Finding the share of Bi replaced by Sb that gives Bi6Te3Se4S2 (P-1) a prescribed band gap

The question to be answered is at which share of Bi replaced by Sb the band gap of Bi6Te3Se4S2 (P-1) reaches 0.557 eV, within 0.010 eV. It is answered by calculations with rev-vdW-DF2 in VASP 6.6.1. Only a limited set of settings is available for the calculations, namely 0, 33.3, 50, 83.3 and 100 %.

The search is begun at 50 %, where 0.479 eV is found. As the result lies too low and one run gives no direction, a second calculation is carried out at 33.3 %. It yields 0.551 eV. The result agrees with the target within the tolerance, so the search is stopped after two runs.